Young's modulus screening of crystals of two elements

The task is to find which of 14 crystals of two elements has a Young's modulus of 375 GPa, within 10 GPa. We calculate the Young's modulus one candidate at a time with vdW-DF-C09 in SIESTA 5.4.2. Earlier calculations supply the mean nearest-neighbour distance for every candidate. The table collects these values.

```
candidate            mean nearest-neighbour distance (Å)
ZnO (wurtzite)                                     1.973
TiO2 (Pa-3)                                        1.982
SiO2 (I4_1/amd)                                    1.776
HfCd2 (cubic Laves)                                2.939
MgSe (zinc blende)                                 2.593
LiLa (CsCl type)                                   3.300
PdPb2 (I4/mmm)                                     2.966
Mg3P2 (P-3m1)                                      2.602
Li3Bi (Fm-3m)                                      2.909
CaCl2 (R-3m)                                       2.736
LaCu (CsCl type)                                   3.076
MoS2 (P6_3/mmc)                                    2.408
NbTe2 (P6_3/mmc)                                   2.811
MoS2 (R-3m)                                        2.425
```

The choice draws on earlier results for crystals of two elements: where the mean nearest-neighbour distance is larger, the Young's modulus is mostly lower.

1. First, NbTe2 yields 65 GPa.
2. Too low. The next choice is SiO2, with a smaller mean nearest-neighbour distance of 1.776 Å, and it returns 369 GPa.

This crystal satisfies the target of 375 GPa within the tolerance, and the search closes after two runs.